## Finding the strain along [010] under uniaxial stress that gives TiSi (Pnma) a wanted transverse strain

At which strain along [010] under uniaxial stress does the transverse strain of TiSi (Pnma) reach 0.266 %, within 0.050 %? This is answered with PET-OMat-S calculations in UPET. The available settings are -1.6, -0.8, +0.8 and +1.6 %. Runs at other values are not possible.

Starting at +0.8 %, the value comes out as −0.228 %.

So far the result is too low. From physics we know that a crystal that is stretched in one direction usually shrinks across it. Following that, the next run is at −0.8 %, which gives 0.263 %. The result falls within the tolerance. No further runs are needed.